## Target minimum optical phonon frequency in crystals of space group C2/m that contain boron

Target: a minimum optical phonon frequency of 227.1 cm⁻¹, within 6.0 cm⁻¹. Candidates: 12 crystals of space group C2/m that contain boron. Method: PET-OMat-S in UPET, one candidate at a time. The following table gives the known bulk modulus of the candidates. All values are from earlier calculations.

| candidate | bulk modulus (GPa) |
|---|---|
| Hf6TaB7 | 168.8 |
| FeNiB8 | 231.3 |
| FeReB8 | 268.5 |
| FeWB8 | 264.2 |
| FeAuB8 | 186.5 |
| FeMoB8 | 258.1 |
| MnCrB8 | 269.4 |
| Mg2MnB6 | 224.0 |
| ZnFeB8 | 183.4 |
| MnCuB8 | 216.8 |
| MnFeB8 | 265.1 |
| CrWB8 | 263.4 |

In earlier results for crystals of space group C2/m that contain boron, the bulk modulus and the minimum optical phonon frequency mostly rise together. A higher bulk modulus points to a higher minimum optical phonon frequency. This guides the search. The search begins with CrWB8, which gives 202.1 cm⁻¹. This is too low. So a crystal with a higher bulk modulus is next: MnCrB8, with 269.4 GPa. It gives 243.8 cm⁻¹. The result is above the target. Next is MnFeB8, whose bulk modulus is lower, at 265.1 GPa. It gives 224.0 cm⁻¹. This crystal meets the target of 227.1 cm⁻¹. The search ends here.